For SiSnC2 (P3m1), the biaxial strain in the (0001) plane was sought at which the maximum zone-centre phonon frequency without LO shift equalled 817.2 cm⁻¹ to within 1.0 cm⁻¹. The maximum zone-centre phonon frequency without LO shift was calculated with PBEsol using VASP 6.6.1. The calculations were restricted to -2.25, -1.5, -0.75 and 0 %, and no other settings were available.

At 0 %, the initial calculation yielded 793.5 cm⁻¹. Since the first run already lay at an end of the range and fell below the target, the remaining choices lay on a single side. The search moved to -1.5 %, where the result was 809.1 cm⁻¹.

From a linear estimate based on the last two runs, the target was expected at about -2.28 %. The next run, at -2.25 %, gave 817.6 cm⁻¹. The value was within the tolerance, so the search concluded after three runs.